Which of 11 crystals of space group I4_1/amd has a density of states near the Fermi level of 0.35 states/eV per atom, within 0.03 states/eV per atom? We calculate the density of states near the Fermi level one candidate at a time with WC in FLEUR MaX-R8.1. The calculations start from structures already relaxed with PBEsol. We start from the known mean atomic mass of all candidates:

```
candidate,mean atomic mass (u)
NbAl,60
NbCu,78
CaSi2,32
Si,28
CrB,31
CuPt,129
AlAg,67
In,115
PtRh,149
Ge,73
NbO2,42
```

For crystals of space group I4_1/amd, earlier results link a higher mean atomic mass mostly to a higher density of states near the Fermi level. We pick candidates with this in mind.

The first candidate is Ge, and its density of states near the Fermi level comes out as 0.39 states/eV per atom. Too high, so we turn to a lower mean atomic mass and pick AlAg (67 u). The result is 0.35 states/eV per atom. That matches the target 0.35 states/eV per atom within the tolerance, and the search stops at this crystal after two runs.